AsI3 (R-3): finding the strain along [1-100] under uniaxial stress that gives the wanted density

This page records a search for the strain along [1-100] under uniaxial stress that brings the density of AsI3 (R-3) to 4.87 g/cm³ (tolerance 0.01 g/cm³), using r2SCAN+D3(BJ) in VASP. I have -1, 0, +1 and +2 % to choose from when setting up runs, and nothing in between.

First run: +2 %, result 4.83 g/cm³. The result so far is too low. Since stretching a crystal usually lowers its density, I moved to 0 %, which gives 4.90 g/cm³.

A straight line through the last two runs reaches the target at about +0.9 %. The nearest setting available is +1 %, which gives 4.87 g/cm³. That is close enough to 4.87 g/cm³, so I ended the search here.